## Matching a target formation energy among crystals that contain silicon

Among 13 crystals that contain silicon, which one comes to a formation energy of 0.43 eV/atom, within 0.04 eV/atom? To find out, rev-vdW-DF2 calculations are run in CP2K 2026.2, one crystal at a time. From previous calculations, the mean nearest-neighbour distances of the candidates are:

| candidate | mean nearest-neighbour distance (Å) |
|---|---|
| Si2GeC (Pm) | 2.0542 |
| HfTiTa2Si8 (P2) | 2.5692 |
| TaSiC2 (P3m1) | 1.9702 |
| NbRuSi (half-Heusler) | 2.5608 |
| HfTiNb2Si8 (P2) | 2.5745 |
| Hf2TaSi2Ge4 (C222) | 2.6839 |
| Si3GeC (R3m) | 2.1366 |
| NbVW2Si5 (Cm) | 2.6361 |
| Si2Ge3SnN8 (Pm) | 1.8135 |
| SnGeSiC (R3m) | 2.1679 |
| RuSi (CsCl type) | 2.5467 |
| Ti3SiGe4 (P-43m) | 2.4834 |
| SnGeSiC (P3m1) | 2.2021 |

To choose among the candidates, we use what earlier results show for crystals that contain silicon: a larger mean nearest-neighbour distance mostly comes with a lower formation energy.

First calculated: SnGeSiC (P3m1), giving 0.56 eV/atom.

Above the target. Next is Ti3SiGe4, with a mean nearest-neighbour distance of 2.4834 Å, which is larger. The calculation gives 0.44 eV/atom.

This crystal is the one that was looked for, so the search stops here.